Using PBEsol in the unnamed code, I looked for the uniaxial strain along z at which the band gap of ZnGeAs2 (chalcopyrite) equals 0.27 eV to within 0.01 eV. The settings available to me were limited to -3, -2.25, -1.5, -0.75 and 0 %.

I started at 0 % and got 0.16 eV. Because I had started at an extreme setting and fallen short, there was only one direction left to go. I moved to -1.5 % and obtained 0.21 eV.

A straight line through the last two runs reaches the target at about -3.30 %. The nearest setting available is -3 %, and it gives 0.26 eV. That is close enough to the target of 0.27 eV, so the search ends after three runs.